### Adjusting biaxial strain in the (010) plane to reach a target volume per atom in Zr3HfN4 (Cmmm)

Target: a volume per atom of 11.37 Å³ for Zr3HfN4 (Cmmm), within 0.03 Å³. Setting varied: biaxial strain in the (010) plane. Method: PBEsol in CP2K 2026.2. For this question, the choice is limited to -1.6, -0.8, 0, +0.8 and +1.6 %, since those are the only settings at which runs are possible.

Run 1 is at 0 % and yields 11.69 Å³.

At this point the result is too high. It is known that stretching a crystal usually gives it more volume. Following that, the next run uses -1.6 %, and the value there is 11.38 Å³. That result is close enough to the target, and the search ends.